Which of 14 crystals of space group Imm2 has an effective hole mass of 0.145 mₑ, within 0.030 mₑ? We calculate the effective hole mass for one candidate at a time with PBEsol in GPAW 26.7.0. Below is the band gap for each candidate. These values come from earlier calculations.

```json
[
  {"candidate": "Mg2Zn3O5", "band gap (eV)": 1.35},
  {"candidate": "Al2Ga3Sb5", "band gap (eV)": 0.52},
  {"candidate": "Zn5Te4Se", "band gap (eV)": 1.07},
  {"candidate": "Al5AsP4", "band gap (eV)": 1.29},
  {"candidate": "Mg4Cd4Te3SeS4", "band gap (eV)": 0.93},
  {"candidate": "Sn2Pb4P2O13", "band gap (eV)": 0.82},
  {"candidate": "Si3Ge7", "band gap (eV)": 0.41},
  {"candidate": "Cd3TeSeS", "band gap (eV)": 0.46},
  {"candidate": "Al4BSbAs4", "band gap (eV)": 0.93},
  {"candidate": "Al2InP3", "band gap (eV)": 1.43},
  {"candidate": "Al3In2AsP4", "band gap (eV)": 1.35},
  {"candidate": "ZnCd2Te2Se", "band gap (eV)": 0.57},
  {"candidate": "MgZn2Te3", "band gap (eV)": 1.53},
  {"candidate": "AlGa2SbAs2", "band gap (eV)": 0.42}
]
```

The search relies on a rule for crystals of space group Imm2. From earlier results, those with a larger band gap mostly show a larger effective hole mass. We start with Al4BSbAs4. It gives 0.217 mₑ. Too high. We pick a candidate with a smaller band gap, Sn2Pb4P2O13 (0.82 eV). The result is 0.850 mₑ. Against the rule of thumb, Sn2Pb4P2O13 moved away from the target. Other factors than band gap matter too. We go on. The next candidate, Si3Ge7, has a smaller band gap of 0.41 eV and gives 0.100 mₑ. A straight line through the last two results points to a band gap of about 0.43 eV. So AlGa2SbAs2, with 0.42 eV, is next. This gives 0.095 mₑ. The result for AlGa2SbAs2 does not follow the rule of thumb. So band gap does not explain everything. The search continues. Being too low, the result led to the choice of Cd3TeSeS, a crystal with a larger band gap of 0.46 eV, which yielded 0.150 mₑ. This crystal is the match. The search took five runs.